Among 12 crystals of space group Pmm2 that contain platinum, I searched for one whose density of states near the Fermi level is 1.338 states/eV per atom to within 0.030 states/eV per atom. Each candidate was calculated separately with PBEsol in VASP. For each candidate, the volume per atom from earlier calculations is as follows.

```
candidate,volume per atom (Å³)
CuPtMo2,14.220
CoNi2Pt,11.773
AlCd3Pt3As,16.967
Fe2CoPt2Ir3,13.272
NiPtMo2,13.923
Fe2Ni3PdPt2,12.508
MnCoNiPt,12.261
Fe2NiPt,12.140
MnNi6Pt,11.298
Fe2CoPt2Ru3,12.887
Mn2CoNi4Pt,11.334
Mn2Ni4PdPt,12.039
```

To choose among the candidates, I rely on earlier results for crystals of space group Pmm2 that contain platinum, which show that those with a larger volume per atom mostly have a lower density of states near the Fermi level. My first calculation was for AlCd3Pt3As. It gave 0.279 states/eV per atom. To bring the value up, I picked CoNi2Pt, with a smaller volume per atom (11.773 Å³), and got 1.341 states/eV per atom. This is the crystal the search was meant to find, and no further candidates need checking.